I want to find the pressure at which Ni2PtSi3Ge3 (Amm2) has a lattice parameter c of 6.454 Å, within 0.007 Å. For this I use r2SCAN in VASP 6.6.1. Keep in mind that the only settings I am able to compute are 0, 4, 8, 12 and 16 GPa.

At 0 GPa I obtain 6.588 Å. The current result is too high. I use the fact that pressure usually shortens the lattice parameters, so 4 GPa is the natural next step. It gives 6.561 Å. The linear estimate from the last two runs is about 19.9 GPa. The nearest setting I can use is 16 GPa, and there I obtain 6.452 Å. The result lies within the tolerance of the target, so I am done after three runs.

Here I summarise all of the runs above, keeping the order in which I made them.

| pressure (GPa) | c (Å) |
|---|---|
| 0 | 6.588 |
| 4 | 6.561 |
| 16 | 6.452 |